Finding a crystal with a specified band gap among crystals that contain indium

We screen 8 crystals that contain indium for a band gap of 1.67 eV, with a tolerance of 0.07 eV. Each calculation uses PBE+D3 in CP2K and treats a single candidate. We used structures relaxed previously with PBE. We list the candidates together with their known mean atomic masses.

| candidate | structure | mean atomic mass (u) |
|---|---|---|
| GaInAsN | R3m | 68.4 |
| GaInO3 | R3c | 46.5 |
| GaInSe3 | R3c | 84.3 |
| InHO2 | Pmn2_1 | 37.0 |
| Al2Ga3InN6 | Cm | 38.5 |
| GaInO3 | Cm | 46.5 |
| Al2Ga2InAs5 | Cm | 68.3 |
| AlInO3 | R3c | 38.0 |

Among crystals that contain indium, those with a higher mean atomic mass mostly have a smaller band gap, according to earlier results. The search uses this trend.

The first candidate is GaInSe3. Its band gap comes out as 0.00 eV.

The result is too low. We therefore pick a crystal with a lower mean atomic mass: GaInO3 (R3c), at 46.5 u. It gives 1.39 eV.

A linear estimate from the last two results suggests a mean atomic mass near 38.9 u. The closest remaining candidate is Al2Ga3InN6, with 38.5 u. Its result is 1.62 eV.

It matches 1.67 eV within the tolerance. The search ends after three runs.